This search finds the biaxial strain in the (0001) plane for which the band gap of Mo2Se3S (P3m1) equals 0.749 eV within 0.008 eV. Calculations: RPBE, PySCF 2.15.1. All crystal structures had been relaxed with PBE+D3(BJ) before these calculations. The available settings are -1.5, -0.75, 0, +0.75 and +1.5 %. No other settings can be run.

We start at 0 %. The result is 0.714 eV.
The value is too low, but the direction is not yet known. A second run at -1.5 % gives 0.749 eV.
The value is close enough. The search ends after two runs.